Required share of Cd replaced by Zn for a given volume per atom of CdTe (zinc blende)

I need the share of Cd replaced by Zn at which CdTe (zinc blende) has a volume per atom of 33.42 Å³, with a tolerance of 0.30 Å³. To find it I ran LDA calculations in CP2K at several settings. For this check, calculations are possible at 0, 25, 50, 75 and 100 % only, and I cannot add intermediate settings.

The first run, at 50 %, gives 30.32 Å³. Too low. A single run gives no direction, so I added a run at 0 % and got 33.54 Å³. This value is acceptable, and I stopped the search. By interpolation, the setting for exactly 33.42 Å³ is close to 1.9 %.